The goal is to find the strain along [010] under uniaxial stress at which the density for TaNbP2 (Imm2) comes to 8.79 g/cm³, within 0.01 g/cm³. I ran WC calculations in SIESTA 5.4.2 at several settings. The calculations can only be done at 0, +1.5, +3 and +4.5 %. Any answer has to come from that set.

The first run, at +1.5 %, gives 8.88 g/cm³. As the value is too high and stretching a crystal usually lowers its density, the search shifts to +3 %. That run gave 8.84 g/cm³. A straight line through the last two runs hits the target at about +4.9 %. The nearest setting available is +4.5 %, which gives 8.79 g/cm³. That's within the tolerance, so the search is done.